Calculations with PBEsol in VASP 6.6.1 are used to identify the pressure that brings the volume per atom of Cu3Pd (P4/mmm) to 11.95 Å³, within 0.01 Å³. Results can be obtained at 0, 1.5, 3 and 4.5 GPa, and at no other settings.

The starting point is 0 GPa, which gives 12.23 Å³. It is known that pressure lowers the volume per atom. As the value at this stage is too high, the search proceeds to 1.5 GPa, which gives 12.13 Å³. A straight line through the last two runs reaches the target at about 4.2 GPa. The nearest available setting is 4.5 GPa, which gives 11.94 Å³. The target is thereby reached within the tolerance, and the search closes after three runs.